The question addressed here is what biaxial strain in the (001) plane gives Sb4Te3Se3 (C2/m) a density of 6.318 g/cm³, allowing a deviation of 0.010 g/cm³. It is answered by calculations with PBEsol in VASP. The available settings are limited to -2, -1, 0, +1 and +2 %.

The first run, at 0 %, gives 6.254 g/cm³. The result up to this point is too low. Given that stretching a crystal usually lowers its density, the setting -1 % is taken next, and it gives 6.316 g/cm³. As this lies within the tolerance around the target value, 6.318 g/cm³, the search stops here after two runs.